The pressure is varied until the minimum direct gap of Sr2TiSnO6 (P4/mmm) equals 3.128 eV to within 0.010 eV. Each run is a calculation with PBEsol in VASP. Calculations are available only at the following settings: 0, 3, 6 and 9 GPa.

The search begins at 0 GPa, where the result is 3.033 eV. With the first run placed at the limit of the range and its value below the target, the choice of direction is fixed. The workflow proceeds to 3 GPa, for which the result is 3.095 eV. The straight line through the two latest results crosses the target at about 4.6 GPa. Accordingly, the next run is made at 6 GPa, the closest available setting. It gives 3.154 eV. Since 3 GPa and 6 GPa are neighbours and their results fall on either side of 3.128 eV without meeting the tolerance, no further setting remains to be tried. Of the two, 6 GPa comes closest, with 3.154 eV. Interpolating linearly gives an estimate of about 4.7 GPa.